### A crystal with the wanted band gap among crystals that contain zinc

I looked for a band gap of 4.9 eV, within 0.1 eV, among 15 crystals that contain zinc. Each candidate was calculated in turn, using LDA in GPAW 26.7.0. I didn't relax the structures with the method used here. They had been relaxed with PBEsol beforehand. The mean atomic mass is already known for every candidate. Here it is:

```
candidate   structure  mean atomic mass (u)
Zn6Te4SeS          C2                 84.48
Zn3HgTe2S2       P3m1                 89.51
BaZnAsF        P4/nmm                 74.16
ZnBe2H6          C222                  9.94
ZnSe           P6_3mc                 72.18
ZnAu7            P2/m                180.52
Zn2CdHgTe4      P-42m                119.27
CaZn2            Imma                 56.95
ZnGeN2         P2_1/c                 41.51
ZnGa4CdO8       F-43m                 41.76
ZnHgS2            R3m                 82.52
ZnSn3O4          Cmmm                 60.69
Zn2SeS            R3m                 60.45
CaZnO2           Pmmn                 34.36
ZnIn2S4        spinel                 60.47
```

For crystals that contain zinc, earlier results show a clear trend. A higher mean atomic mass usually means a smaller band gap. So I picked candidates with that in mind.

ZnGeN2 came first, with a result of 1.7 eV. That falls short. A crystal with a lower mean atomic mass should help, so I ran ZnBe2H6, whose mean atomic mass is 9.94 u. It gave 4.9 eV. That matches 4.9 eV within the tolerance. This is the one. It took two runs.